One at a time, 12 crystals that contain germanium are calculated with rev-vdW-DF2 in Quantum ESPRESSO until one reaches an effective hole mass of 0.54 mₑ, within 0.06 mₑ. For each candidate, the band gap from earlier calculations is as follows:

```
candidate,band gap (eV)
Ge3Te2Se (P3m1),0.60
GeP (C2/m),0.36
GeO (Pmn2_1),1.22
YGe2SbTe5 (P3m1),0.48
GeF2 (P2_12_12_1),4.12
Ge4Sn4Te2Se5S (Pm),0.56
GeSeS (P2_1/c),1.20
MgGe3O4 (Amm2),1.30
GeSn7O8 (Cm),1.31
Ge5Sn3Se5S3 (Pm),0.66
GeBiSbTe4 (P2/m),0.38
Ge7SnSe6S2 (Pm),0.60
```

Earlier results for crystals that contain germanium show that a larger band gap mostly goes with a larger effective hole mass. This guides the choice.

For YGe2SbTe5, the first candidate, the effective hole mass comes out as 0.15 mₑ.

Since the result lies below the target, GeSeS comes next, with a larger band gap of 1.20 eV. Its value is 0.45 mₑ.

The last two results, joined by a straight line, place the target at a band gap of about 1.42 eV. GeSn7O8, at 1.31 eV, is nearest and gives 1.04 mₑ.

This is too high, so the next candidate has a smaller band gap: GeO, at 1.22 eV. It gives 0.51 mₑ.

This crystal fits the target, and no further candidates are needed.